# Locating the biaxial strain in the (001) plane at which FePt (P4/mmm) reached the desired strain normal to the plane

Calculations with LDA in VASP 6.6.1 were made to find at which biaxial strain in the (001) plane the strain normal to the plane of FePt (P4/mmm) would come to 1.0 %, with a tolerance of 0.1 %. Calculations could be performed at -1, -0.5, +0.5 and +1 %, and at these settings alone.

The value obtained in the first run, at +0.5 %, was -0.5 %. So far the result had been too low. It is known that a crystal that is stretched in a plane usually gets thinner across it. The search therefore moved to -0.5 %, and this gave 0.5 %. By a linear estimate through the last two points, the target lay at about -1.00 %. At -1 %, the nearest setting that could be used, the result was 1.0 %. Since the value was within the tolerance, the search concluded, having required three runs in all.